This section follows a search for the pressure that gives In2NiAg (P3m1) a lattice parameter c of 8.5045 Å, within 0.0080 Å, the lattice parameter c being calculated with PBEsol in VASP. Runs are possible at no settings other than 0, 4, 8, 12 and 16 GPa, so the question can be answered only to within the spacing of this set.

Starting at 0 GPa, one obtains 8.6735 Å. It is known that pressure usually shortens the lattice parameters. With the current value too high, this fixes the side on which the search must continue, and the run with 4 GPa returned 8.6314 Å. The last two runs, joined by a straight line, suggest that the target is reached at about 16.1 GPa. We therefore take 16 GPa, the nearest setting, and obtain 8.5040 Å. The result falls within the tolerance of the target, and the search is complete after three runs.